The task is to find a biaxial strain in the (0001) plane for W2Se3S (P3m1). At that biaxial strain in the (0001) plane, the density should be 8.93 g/cm³, within 0.02 g/cm³. Calculations with PET-MAD-S 1.6+D3(BJ) in UPET answer this. The settings at which a calculation may be performed are restricted to -0.75, 0, +0.75 and +1.5 %.

The search begins at 0 %. There the value is 8.81 g/cm³. So far the result was too low. It is known that stretching a crystal usually lowers its density. That pointed to -0.75 % as the next setting. The run gave 8.92 g/cm³. The result 8.92 g/cm³ at -0.75 % is close enough to 8.93 g/cm³. It took two runs to get there.